**Finding the pressure that gives CoPd3Si3Ge (Pm) the wanted density**

This memo tracks a search on CoPd3Si3Ge (Pm). The pressure is varied until the density is 7.834 g/cm³ within 0.020 g/cm³. All runs use PBE in VASP 6.6.1. The calculations cover 0, 2, 4 and 8 GPa. No other settings are available.

The first run is at 0 GPa. It gives 7.640 g/cm³.

It is known that pressure raises the density. The value is too low, so 2 GPa is the next setting. It gives 7.738 g/cm³.

By a straight line through the last two results, the target lies at about 4.0 GPa. Closest setting: 4 GPa. It gives 7.831 g/cm³.

The result is close enough to 7.834 g/cm³. The search ends here, after three runs.